The goal is a mean nearest-neighbour distance of 2.6430 Å, within 0.0005 Å, for InSe (P6_3/mmc), and the setting we vary is the strain along [1-100] under uniaxial stress. All runs use HSE06+D3 in VASP. The settings open to us are -1, 0, +1 and +2 %, and no runs are possible in between.

The first run, at 0 %, gives 2.6395 Å. Our current value is too low. Physics points the way here: stretching a crystal usually moves its atoms apart. Following that, we moved to +2 % and obtained 2.6428 Å. This meets the tolerance, and the search is finished.